Matching a target in-plane stress in W3MoSe4S4 (Cm) by varying the biaxial strain in the (100) plane

For W3MoSe4S4 (Cm), an in-plane stress of 1.80 GPa is wanted, within 0.30 GPa. The biaxial strain in the (100) plane that gives it is found from GFN1-xTB calculations in tblite 0.8.0. The runs are limited to -1.6, -0.8, +0.8 and +1.6 %.

The first run is made at -1.6 %. It gives -3.53 GPa.

The present value is too low. The side to search is set by a known relation: more stretching needs more tensile stress. Accordingly +0.8 % is used. It yields 1.59 GPa. The tolerance is met, so no further runs are needed.